Screening films with (010) faces for a given electron affinity

The aim is to find which of 10 films with (010) faces has an electron affinity of 1.67 eV, within 0.10 eV. The electron affinity is calculated for one candidate at a time, with PBEsol in SIESTA 5.4.2.

The candidates are listed below together with their mean nearest-neighbour distance. Each value is taken from earlier calculations.

```
candidate	crystal structure	film	mean nearest-neighbour distance (Å)
InI(010)	–	12 Å, In at the surface	3.2276
Nb2O5(010)	Pmmn	13.0 Å	1.8757
ZrO2(010)	Pnma	4.0 Å	1.9584
PbSO3(010)	P2_1/m	10.6 Å	1.7545
CaCl2(010)	Pnnm	9.6 Å	2.6781
MgZn3O4(010)	Amm2	11.7 Å	1.9213
PbF2(010)	Pnma	5.8 Å	2.3888
Ba2CuO3(010)	Immm	8.2 Å	2.1439
CaF2(010)	Pmc2_1	8.3 Å	2.2181
SiSnSeO3(010)	–	9 Å, Se at the surface	1.8969
```

The choice of candidates rests on earlier results for films with (010) faces. In these, the electron affinity is mostly smaller where the mean nearest-neighbour distance is larger.

1. The first candidate, ZrO2(010), gives 2.41 eV.
2. Since the result is too high, CaF2(010) is chosen next for its larger mean nearest-neighbour distance of 2.2181 Å. It yields 2.02 eV.
3. Line through the last two results: mean nearest-neighbour distance ≈ 2.4512 Å. Nearest candidate left is PbF2(010) at 2.3888 Å. It gives 1.62 eV.

With this result, the target of 1.67 eV is met within the tolerance. The crystal sought has thus been found.